### Using the biaxial strain in the (111) plane to bring the lattice thermal conductivity at 300 K of Li2Se (antifluorite) to a wanted value

The task in this exercise is to find the biaxial strain in the (111) plane that brings the lattice thermal conductivity at 300 K of Li2Se (antifluorite) to 8.1 W/(m K), to within 0.2 W/(m K), using PBEsol as implemented in VASP. Calculations are available only at the following settings: -2, -1, 0, +1 and +2 %.

A first calculation at -1 % returns 12.1 W/(m K).

One run cannot show whether to increase or decrease the setting, and the value is too high. At +1 % we obtain 9.6 W/(m K).

Next, a straight line through the two latest points suggests about +2.2 %. The nearest available choice, +2 %, yields 8.1 W/(m K).

We have reached the target of 8.1 W/(m K) within the tolerance, so we stop.

All of the runs discussed in the steps above are summarised in the table that follows, in the order they were made.

| strain (%) | lattice thermal conductivity at 300 K (W/(m K)) |
|---|---|
| -1 | 12.1 |
| 1 | 9.6 |
| 2 | 8.1 |